The search concerns CoPtO2 (R-3m) and asks which pressure brings its basal-plane Drude plasma energy to 5.741 eV, within 0.008 eV. The answer is obtained from PBEsol calculations in the unnamed code. Calculations are available only at 0, 1.5, 3 and 4.5 GPa.

The first run, at 0 GPa, gives 5.690 eV. A value that is too low at the very edge of the range leaves only one direction open. Accordingly, 1.5 GPa is tried next, with a result of 5.725 eV. The change was in the right direction, though insufficient. Continuing further, a run at 4.5 GPa gives 5.803 eV. The target is now bracketed by the runs at 1.5 GPa and 4.5 GPa. A run at 3 GPa, between these two settings, gives 5.765 eV. The results for 1.5 GPa and 3 GPa, two neighbouring settings, enclose the target of 5.741 eV, and no setting between them is available. Neither result is within the tolerance. The closer one is 1.5 GPa, with 5.725 eV, and a straight-line estimate reaches the target at about 2.1 GPa.